### Finding the thickness of a film with (110) faces that gives WSiGe (I4mm) a set surface energy

Quantum ESPRESSO 7.5 calculations with PBE guide the search. The target is a surface energy of 1.907 J/m² for WSiGe (I4mm), within 0.004 J/m². We vary the thickness of a film with (110) faces. The runs exist for 4.6, 6.9, 9.2 and 11.5 Å, and for no other settings.

The first run, at 4.6 Å, gives 1.865 J/m². With the first run placed at the extreme end of the range and its result too low, the search could only move in one direction. 9.2 Å was therefore tried next, giving 1.921 J/m². Between 4.6 Å and 9.2 Å the value crosses the target. At 6.9 Å, inside this range, we find 1.904 J/m². The result is within the tolerance, so no further run is needed.

The table below gives the runs in the sequence they were made.

```json
[
  {"thickness (Å)": 4.6, "surface energy (J/m²)": 1.865},
  {"thickness (Å)": 9.2, "surface energy (J/m²)": 1.921},
  {"thickness (Å)": 6.9, "surface energy (J/m²)": 1.904}
]
```